Among 12 crystals of space group Amm2, one with an effective electron mass of 0.516 mₑ to within 0.070 mₑ is sought. Candidates are calculated one after another, using PBEsol in GPAW 26.7.0. Values of band gap for the candidates, as obtained in earlier calculations, are collected below.

| candidate | band gap (eV) |
|---|---|
| Zr2HfTiPb4O12 | 2.166 |
| Mg2CrMoO8 | 2.584 |
| Al2Ga2SbAs3 | 0.338 |
| KScHf2O6 | 3.463 |
| MgZn2CdO4 | 0.658 |
| BaCaTi2O6 | 2.100 |
| BaCaZr2O6 | 3.354 |
| CsPbIBr2 | 1.452 |
| BaCaHf2O6 | 3.657 |
| Zn4In2CuAgSe8 | 0.305 |
| HfTiSn2O6 | 1.919 |
| Sr2HfPbO6 | 0.922 |

Earlier results for crystals of space group Amm2 show that those with a larger band gap mostly have a larger effective electron mass. This guides the choice of candidates.

1. The first candidate is Mg2CrMoO8, with a calculated effective electron mass of 3.078 mₑ.
2. This is above the target, so a crystal with a smaller band gap is taken next: Zn4In2CuAgSe8, with a band gap of 0.305 eV. It gives 0.042 mₑ.
3. The last two results, taken on a straight line, reach the target at a band gap of approximately 0.661 eV. The candidate closest to this value is MgZn2CdO4 (0.658 eV), for which the result is 0.175 mₑ.
4. From the last two results, a linear estimate locates the target at a band gap of about 1.563 eV. CsPbIBr2, at 1.452 eV, is the closest candidate left and gives 0.259 mₑ.
5. The result is too low. The next candidate therefore has a larger band gap: HfTiSn2O6, at 1.919 eV, which gives 0.958 mₑ.

The search concludes with no crystal identified. By the guiding rule and the values obtained in five runs, the band gap of the wanted crystal should lie between 1.452 eV and 1.919 eV. Among the candidates not yet tried, none has a band gap in that range. Of the results, CsPbIBr2 came closest, at 0.259 mₑ.